Ni4Hg3Sn3 (P2/m): finding the right biaxial strain in the (001) plane for a target density

Here's the question. At what biaxial strain in the (001) plane does the density of Ni4Hg3Sn3 (P2/m) reach 10.677 g/cm³, within 0.010 g/cm³? We answer it with PET-OMat-S calculations in UPET 0.3.1. We can't pick any setting we like. We can run at -1.5, -0.75, 0, +0.75 and +1.5 %, and only there.

We start at 0 %. That gives 10.822 g/cm³. Right now we are too high. Here is the physics: stretching a crystal usually lowers its density. That points to +0.75 %. The result is 10.751 g/cm³. A linear estimate from the last two runs says about +1.53 %. Closest available is +1.5 %. It gives 10.676 g/cm³. That is within the tolerance. We stop here.